**Screening crystals that contain germanium for minimum direct gap**

Calculations with G0W0@PBE in VASP, done one candidate at a time, are used to find which of 13 crystals that contain germanium has a minimum direct gap of 5.468 eV within 0.200 eV. Structural relaxation preceded these calculations and was done with LDA.

The mean atomic mass of each candidate is already known:

```
candidate     structure  mean atomic mass (u)
TiGeC2           P6_3mc                  36.1
GeTe                R3m                 100.1
GeO2           I4_1/amd                  34.9
ZrPtGe     half-Heusler                 119.6
GeO2             P3_221                  34.9
SiGeSn2O8          C2/m                  38.8
SiGeO4           Pmn2_1                  27.5
GeO2           P4_2/mnm                  34.9
SiGe               P3m1                  50.4
Mg2SiGeO6            R3                  24.5
Ge3SnO8            C2/m                  38.7
HfGeO4            I-4m2                  52.5
SiGe               Pmm2                  50.4
```

For crystals that contain germanium, earlier results show that the minimum direct gap is mostly smaller where the mean atomic mass is higher. This rule guides which candidate comes next.

The first candidate is SiGeO4, with a minimum direct gap of 5.766 eV. Too high a value calls for a higher mean atomic mass. The candidate GeO2 (I4_1/amd), with 34.9 u, is calculated next and gives 5.639 eV. This is the crystal the search was looking for, found after two runs.